This search addresses the biaxial strain in the (001) plane at which Ti2TaMoSi4 (Pmm2) attains an in-plane stress of 3.9 GPa (tolerance 0.4 GPa), using SIESTA at the PBEsol level. No settings other than -1.5, -0.75, +0.75 and +1.5 % were available for the calculations.

At -1.5 %, a value of -4.1 GPa is obtained. The current value was too low. Given that more stretching needs more tensile stress, a run at +0.75 % was carried out, and 2.0 GPa was found. Linear estimation based on the last two runs gives a setting of about +1.45 %. The run at +1.5 %, the closest available, results in 3.8 GPa. This result is within the tolerance, so the search was concluded.